The aim was to find the biaxial strain in the (0001) plane at which the volume per atom of IrRu (WC type) reached 13.882 Å³, within 0.040 Å³. This was determined by calculations with PBE in GPAW. No settings other than -3.6, -2.4, -1.2 and 0 % could be used for the runs.

A first calculation was carried out at 0 % and gave 14.089 Å³.

The current value was too high, and because stretching a crystal usually gives it more volume, the search turned to the side this implied. At -1.2 % the result was 13.859 Å³. This met the target of 13.882 Å³ within the tolerance, and no further runs were made.